# A screen of crystals of space group P-4m2 that contain germanium by elastic constant C33

We looked among 11 crystals of space group P-4m2 that contain germanium for one whose elastic constant C33 came to 233.8 GPa, within 7.0 GPa, calculating one candidate after another with PBEsol in VASP.

The formation energy of the candidates had been calculated before, and the values appear in the table below.

```
candidate   formation energy (eV/atom)
Si2GeSn                         0.1104
SiGe2Sn                         0.0649
SiGe2Pb                         0.2228
GeSnPb2                         0.2498
GePbC2                          1.0023
Si5Ge3                          0.0117
Ti2Pt2SiGe                     -0.9439
SiGe3                           0.0092
GeSn2Pb                         0.1446
SiGeSn2                         0.0857
Ge2SnPb                         0.1634
```

For crystals of space group P-4m2 that contain germanium, earlier results suggested that a higher formation energy usually meant a lower elastic constant C33, so the search followed that lead. The search began with SiGeSn2, which gave 88.3 GPa. The value was too low, pointing to a lower formation energy. The next candidate, Ti2Pt2SiGe with -0.9439 eV/atom, gave 235.0 GPa. This was the crystal in question, since its value lay within the tolerance of the target.